## Screening crystals of space group Pm that contain phosphorus by shear modulus

Among 10 crystals of space group Pm that contain phosphorus, the aim was to find one whose shear modulus is 19 GPa, give or take 2 GPa. Each candidate was calculated in turn with SevenNet-l3i5, using SevenNet 0.13.0. The table below gives the formation energy for each candidate, taken from earlier calculations.

```
candidate	formation energy (eV/atom)
FeRuSiP	-0.5882
Al3GaPN3	-0.8271
In2AsP	-0.2306
Ga4In2Sb5P	-0.1557
Ga4In2SbAs4P	-0.2744
MgZnPI	-0.5624
Ta2NbAs2P	-0.3488
MnFe3Co4P4	-0.5892
Ga4Sb2AsP	-0.2361
Mn3FeCo4P4	-0.6394
```

For crystals of space group Pm that contain phosphorus, previous results suggest that where the formation energy is higher, the shear modulus is mostly lower. I let that guide the search.

For Ga4Sb2AsP, the first candidate, the shear modulus came out as 26 GPa.

Since the result is above the target, I picked Ga4In2Sb5P, whose formation energy is higher, at −0.1557 eV/atom. It came out at 18 GPa.

So this is the crystal in question, and the search ended after two runs.